The aim was to identify, among 12 films with (10-10) faces that contain copper, a crystal whose work function equals 4.94 eV to within 0.06 eV. Calculations at the PBEsol level were run with Quantum ESPRESSO 7.5 for one candidate at a time.

Values of mean nearest-neighbour distance from earlier calculations are collected below for all candidates.

```
candidate           crystal structure                     film  mean nearest-neighbour distance (Å)
CuRhO2(10-10)                    R-3m                    4.4 Å                               1.8387
Mg3Zn2CuO6(10-10)                   –  10 Å, Cu at the surface                               1.9962
CoCu(10-10)                 NiAs type                    8.5 Å                               2.4068
LiCdCu2(10-10)               P6_3/mmc                   11.0 Å                               2.4724
In2CuAu(10-10)                  P-3m1                   14.6 Å                               2.6199
Ni6Cu2AuSn3(10-10)              P-3m1                    7.3 Å                               2.4795
CoCuSn2(10-10)                  P-3m1                   10.3 Å                               2.5189
AlCu(10-10)                      R-3m                    5.6 Å                               2.4880
CuAuSn2(10-10)                  P-3m1                    7.3 Å                               2.6282
CoCu3Sn4(10-10)                 P-3m1                   10.4 Å                               2.5488
NiCu(10-10)                      R-3m                    3.6 Å                               2.3825
NbCu(10-10)                 NiAs type                   13.8 Å                               2.3984
```

In earlier results for films with (10-10) faces that contain copper, candidates with a larger mean nearest-neighbour distance mostly showed a smaller work function. The search is directed accordingly.

The first candidate was CuRhO2(10-10), for which a work function of 5.62 eV was obtained. Since the last result was too high, a candidate with a larger mean nearest-neighbour distance was taken. For Mg3Zn2CuO6(10-10) (1.9962 Å), 5.91 eV was obtained. Against expectation, the value for Mg3Zn2CuO6(10-10) lies further from the target. Evidently the mean nearest-neighbour distance does not determine the outcome alone. The search was continued. Since the last result was too high, a candidate with a larger mean nearest-neighbour distance was taken. For NbCu(10-10) (2.3984 Å), 4.80 eV was obtained. A linear estimate from the last two results indicated a mean nearest-neighbour distance of about 2.3477 Å. The nearest remaining candidate, NiCu(10-10) (2.3825 Å), yielded 4.96 eV. This crystal is therefore the one that was sought, and the search is ended.